### Searching crystals of two elements for a target density

Among 12 crystals of two elements, one with a density of 4.12 g/cm³ to within 0.20 g/cm³ is sought. Each candidate in turn is calculated with PBE+rVV10L in VASP. The following table gives the known mean atomic mass of every candidate.

```
candidate,structure,mean atomic mass (u)
MgCl2,CdI2 type,32
MoSe2,CdI2 type,85
SnC,zinc blende,65
MnCo,P4/mmm,57
CdS,wurtzite,72
WS2,R3m,83
PtSe2,CdI2 type,118
InP3,R-3m,52
WS2,P6_3/mmc,83
Sn3N4,I-43d,59
AsP4,I4/mmm,40
La3In,Cu3Au type,133
```

Among crystals of two elements, a higher mean atomic mass has mostly gone together with a higher density in earlier results, and the choice of candidates follows this trend.

1. The calculation for the first candidate, MoSe2, yields 6.76 g/cm³.
2. To bring the value down, a crystal with a lower mean atomic mass is needed. InP3, with 52 u, gives 4.25 g/cm³.

It is thus the crystal that was looked for.